# Screening crystals that contain carbon by shear modulus

Which of 16 crystals that contain carbon has a shear modulus of 88 GPa, within 6 GPa? We calculate the shear modulus for one candidate at a time, with PET-MAD-S 1.6 in UPET 0.3.1. From earlier calculations we already know the formation energy for each candidate:

```
candidate           formation energy (eV/atom)
TiTa2CN2 (P-6m2)                       -1.1598
NbW4MoC6 (P-6m2)                       -0.2612
NbV2CN2 (Pm)                           -0.8365
TiSi4C5 (I-4m2)                        -0.2841
Hf3Mo3CN5 (P2/m)                       -1.0014
La3ScC (Pm-3m)                          0.0167
CaAs2C (R-3m)                           0.0989
NbW3CN3 (P3m1)                         -0.4198
Ga13C2 (R-3m)                           0.1374
Zr4Hf4C3N5 (Cm)                        -1.6919
Si12GeC3 (I-4m2)                        0.2448
HfTa2NbC4 (R3m)                        -0.8400
RbC8 (P6/mmm)                          -0.1408
Ti3Nb3Al2C4 (P3m1)                     -0.8304
SrTaNb2C6 (Cm)                         -0.0465
Ta2NbSiC4 (P3m1)                       -0.1079
```

In earlier results for crystals that contain carbon, the shear modulus mostly falls as the formation energy rises, so a higher formation energy points to a lower shear modulus. This guides our choice.

First comes NbV2CN2: 151 GPa. That is too high, so the next crystal should have a higher formation energy: NbW4MoC6, with -0.2612 eV/atom. It gives 209 GPa. The result for NbW4MoC6 moved away from the target, against the rule of thumb, so formation energy is not all that counts. We continue the search. Since the value is too high, the next candidate has a higher formation energy: Si12GeC3 with 0.2448 eV/atom, giving 71 GPa. From the last two results, a linear estimate gives a formation energy of about 0.1825 eV/atom. We take Ga13C2, the nearest remaining crystal at 0.1374 eV/atom, and get 37 GPa. Ga13C2 does not follow the rule of thumb, since its result is further from the target. So formation energy is only a rough guide, and the search continues. Since the value is too low, the next candidate has a lower formation energy: Ta2NbSiC4 with -0.1079 eV/atom, giving 88 GPa. That is close enough to the target of 88 GPa, so this crystal is the answer.